For NiCuIrRu (Pmm2), where does the volume per atom hit 12.906 Å³, to within 0.004 Å³, as we vary the strain along [100] under uniaxial stress? We find out with PBE in Quantum ESPRESSO. We're limited here, because the only settings available for a run are -1.5, -1, -0.5 and 0 %.

First we try 0 %. That gives 12.934 Å³.

What we have so far is too high. Physics helps here: stretching a crystal usually gives it more volume. Following that, the next setting is -1 %, and it gives 12.877 Å³.

Drawing a straight line through the last two points puts the target near -0.49 %, so we go to -0.5 %, the closest available setting, and get 12.907 Å³.

That result is within the tolerance, and the search ends.

To keep track of everything, the table below collects every run described above, in the order it was made.

```
strain (%),volume per atom (Å³)
0,12.934
-1,12.877
-0.5,12.907
```